A target effective electron mass among crystals of space group R-3m

We search 11 crystals of space group R-3m for an effective electron mass of 1.0 mₑ, with a tolerance of 0.1 mₑ. Candidates are calculated one by one using MS2 in VASP.

Previous calculations provide the minimum direct gap of each candidate. The table lists them.

| candidate | minimum direct gap (eV) |
|---|---|
| CuBiF4 | 0.855 |
| CaP2C | 1.127 |
| CsLuS2 | 3.028 |
| CuBiCl4 | 0.970 |
| B6As | 3.232 |
| Cs2O | 1.633 |
| CsBiS2 | 1.897 |
| CsYS2 | 3.075 |
| GaAgO2 | 2.025 |
| CsLaS2 | 2.957 |
| CaAs2C | 0.921 |

Within crystals of space group R-3m, earlier results show that the effective electron mass is mostly smaller when the minimum direct gap is larger. Candidates are chosen with this in mind.

First we calculate CsLaS2: the effective electron mass is 0.6 mₑ.

We need a higher value and therefore a smaller minimum direct gap. The next candidate, CaP2C (1.127 eV), yields 0.7 mₑ.

The value is too low. CuBiF4, with a smaller minimum direct gap of 0.855 eV, comes next and gives 0.9 mₑ.

This crystal meets the target of 1.0 mₑ, and the search stops here.